The task is to find which of 8 crystals that contain titanium has a formation energy of −3.133 eV/atom, give or take 0.100 eV/atom. Each candidate is calculated in turn with r2SCAN, using the unnamed plane-wave code.

To guide the choice, the table below gives the mean atomic mass of each candidate, which is known in advance.

| candidate | mean atomic mass (u) |
|---|---|
| Zr2TiSnO8 (I-42m) | 40 |
| Sr6TiO8 (Fm-3m) | 47 |
| ZrTiPb2O6 (Fm-3m) | 65 |
| HfTiSiGe (Pmma) | 82 |
| ZrTi2WGe4 (I-4m2) | 83 |
| Ti3Sb (P6_3/mmc) | 66 |
| Ti2CuRu (P4/mmm) | 65 |
| TiTa2NbC4 (I-4m2) | 69 |

In earlier results for crystals that contain titanium, the mean atomic mass and the formation energy have mostly risen together, so that a higher mean atomic mass meant a higher formation energy. The search follows this trend.

Starting with ZrTiPb2O6, we find a formation energy of −2.603 eV/atom. Too high, so we move to a lower mean atomic mass. The choice is Sr6TiO8, whose mean atomic mass is 47 u, and its result is −3.079 eV/atom. The value now falls within the accepted range around the target, so this is the crystal the search was after.